Selecting from crystals that contain aluminium by volume per atom

Which of 13 crystals that contain aluminium has a volume per atom of 21.624 Å³, within 0.500 Å³? The volume per atom is calculated for one candidate at a time with LDA in CP2K.

The mean atomic mass, already known, is listed for each candidate below.

| candidate | structure | mean atomic mass (u) |
|---|---|---|
| ScAlGaInN4 | Pm | 39.1 |
| AlGa2As2P | P3m1 | 57.9 |
| LaYScAlO6 | R3 | 39.6 |
| AlIn3As4 | P-43m | 83.9 |
| Al2Cu | P2_1/m | 39.2 |
| AlSb | Cm | 74.4 |
| Al2GaB3Sb6 | P3m1 | 73.9 |
| Al3As2P | P3m1 | 43.6 |
| Sc2AlGaN4 | R3m | 30.3 |
| Al8Si3C3 | Cm | 24.0 |
| AlB2As3 | Fmm2 | 45.6 |
| AlGa3P4 | Cm | 45.0 |
| AlB2N3 | P6_3/mcm | 15.1 |

For crystals that contain aluminium, earlier results point to a trend: a higher mean atomic mass mostly comes with a larger volume per atom. The choice of candidates follows it.

The search begins with Al2Cu, which gives 13.764 Å³. The next candidate, Al2GaB3Sb6, has a higher mean atomic mass (73.9 u), as the last result was too low. It gives 22.532 Å³. With the value above the target, AlB2As3 is tried next for its lower mean atomic mass of 45.6 u. The result is 20.409 Å³. According to a straight line through the last two results, the target corresponds to a mean atomic mass near 61.8 u. AlGa2As2P, whose mean atomic mass of 57.9 u is closest among those left, yields 21.433 Å³. This is the crystal that was looked for, and the search ends here.